## Choosing the strain along [0001] under uniaxial stress at which Si2GeSn (R3m) attains a required mean nearest-neighbour distance

We want the strain along [0001] under uniaxial stress at which Si2GeSn (R3m) has a mean nearest-neighbour distance of 2.4806 Å, within 0.0008 Å. To find it, runs are made with PBE in VASP 6.6.1. Only the settings -1, -0.5, 0, +0.5 and +1 % are available for calculation.

Starting at -0.5 %, we obtain 2.4695 Å. The current value is too low. It is known that stretching a crystal usually moves its atoms apart, so the appropriate next step is 0 %, for which the value is 2.4732 Å. A linear estimate from the last two runs puts the target at roughly +1.00 %. We therefore run at +1 %, the closest available setting, and obtain 2.4808 Å. Since this is close enough to 2.4806 Å, the search ends at this point.